We want to find the uniaxial strain along x at which the volume per atom of MoSi2 (I4/mmm) comes to 13.82 Å³, to within 0.04 Å³, using PBE calculations in the unnamed code. We can run the calculation at 0, +0.47, +1.91 and +5.48 %, but not at settings between these values.

The first run, at 0 %, gives 13.58 Å³. Our current value was too low. Physics helps here: stretching a crystal usually gives it more volume. That fixes the side of the next setting, +1.91 %, and the run there gave 13.84 Å³. That meets the target of 13.82 Å³ within the tolerance, which ends the search after two runs. An interpolation between the runs puts the exact value of 13.82 Å³ at about +1.763 %.